**Identifying crystals that contain germanium with a target mean nearest-neighbour distance**

Which of 11 crystals that contain germanium has a mean nearest-neighbour distance of 2.6752 Å, within 0.0300 Å? To answer this, the mean nearest-neighbour distance is calculated candidate by candidate at the PBE level using GPAW. Each candidate is listed below together with its mean atomic mass, which is known beforehand.

```
candidate           mean atomic mass (u)
Ge3C (P-3m1)                       57.48
GeSnSb2Se5 (Cm)                    92.19
Cs2GePbI6 (P4/mmm)                130.71
V2GeSnH2 (Pmm2)                    49.21
ZrGeO4 (Cmmm)                      37.98
ZrCo6Ge6 (P6/mmm)                  67.74
HfTiGe2 (Amm2)                     92.90
TiNbSi3Ge (C2)                     49.61
Si3Ge9Sn4 (Cm)                     75.80
PtGe2 (Pnnm)                      113.45
Ga3Ge (P6_3/mmc)                   70.45
```

Among crystals that contain germanium, previous calculations show that a higher mean atomic mass generally accompanies a larger mean nearest-neighbour distance. The selection is informed by this correlation. For the first candidate, TiNbSi3Ge, the calculated mean nearest-neighbour distance is 2.5789 Å. As this falls short of the target, a crystal with a higher mean atomic mass is chosen next: ZrCo6Ge6, with 67.74 u, which gives 2.4579 Å. The calculation for ZrCo6Ge6 runs against the rule of thumb, moving away from the target, so the mean atomic mass cannot be the only guide. We continue with the remaining candidates. With the value too low, a higher mean atomic mass is sought, and Si3Ge9Sn4 (75.80 u) is selected. It returns 2.5133 Å. A linear estimate based on the two latest results gives a mean atomic mass of about 99.35 u. The closest remaining crystal, HfTiGe2 (92.90 u), yields 2.6641 Å. The target is reproduced within the tolerance, and this crystal is accordingly selected.